# Adjusting the strain along [100] under uniaxial stress to reach a target band gap in YBiTeO2 (I4mm)

In this example, the strain along [100] under uniaxial stress is sought at which the band gap of YBiTeO2 (I4mm) reaches 0.867 eV, within 0.010 eV. The question is answered by calculations with optB88-vdW in CP2K. The structures were not relaxed in these calculations. They had already been relaxed with PBE+D3(BJ). The choice of settings is limited, since a run can be set up only at 0, +0.8, +1.6 and +2.4 %.

To begin with, a calculation is made at +0.8 %. It gives 0.948 eV. Here the result lies too high. To find out which way to go, a second run is needed, and it is made at 0 %. A value of 1.030 eV is obtained. A linear estimate from the last two runs puts the target at about +1.59 %. Since the nearest setting that can be used is +1.6 %, the next run is made there. It gives 0.865 eV. The required accuracy has been reached, and the search is finished with three runs.